# Pressure required for a given lattice parameter a in AlAs (zinc blende)

Target: lattice parameter a of AlAs (zinc blende) equal to 5.63 Å, within 0.01 Å. The pressure needed is found from r2SCAN calculations in VASP. Runs are possible only at the following settings: 0, 2, 4 and 6 GPa.

The first run is made at 0 GPa. Result: 5.68 Å. The value so far is too high. Since pressure usually shortens the lattice parameters, the next setting was taken on the side this indicates: 4 GPa, which gave 5.59 Å.

The linear estimate is about 2.2 GPa. Nearest setting: 2 GPa. Result: 5.63 Å. This meets the target of 5.63 Å within the tolerance. No further runs were made.